Which of the crystals of space group Amm2 that contain nitrogen has the wanted longitudinal speed of sound

Out of 10 crystals of space group Amm2 that contain nitrogen, we want one whose longitudinal speed of sound comes to 6.065 km/s, with a tolerance of 0.090 km/s. The longitudinal speed of sound is computed with MACE-MPA-0 in MACE 0.3.16, one candidate after another. Before starting, here is the mean atomic mass of every candidate, taken as known.

<table>
<tr><th>candidate</th><th>mean atomic mass (u)</th></tr>
<tr><td>Al2GaBP3N</td><td>30</td></tr>
<tr><td>ScGaB2N4</td><td>24</td></tr>
<tr><td>GePN3</td><td>29</td></tr>
<tr><td>V3CN2</td><td>32</td></tr>
<tr><td>Ta2NbN3</td><td>83</td></tr>
<tr><td>Zr3VCN3</td><td>47</td></tr>
<tr><td>Ti3VCN3</td><td>31</td></tr>
<tr><td>Hf2Ta3N5</td><td>97</td></tr>
<tr><td>Zr3HfTi2N6</td><td>53</td></tr>
<tr><td>Ta3V2N5</td><td>71</td></tr>
</table>

For crystals of space group Amm2 that contain nitrogen, earlier results suggest that the mean atomic mass and the longitudinal speed of sound move in opposite directions: a higher mean atomic mass mostly means a lower longitudinal speed of sound. The choice of candidate follows this rule. For Zr3VCN3, the first crystal we try, the result is 7.551 km/s. We are above the target. The next crystal, Ta2NbN3, has a higher mean atomic mass (83 u) and gives 7.117 km/s. That is too high, so we move to a crystal with a higher mean atomic mass: Hf2Ta3N5, at 97 u. It gives 6.124 km/s. This is the one we were looking for, found after three runs.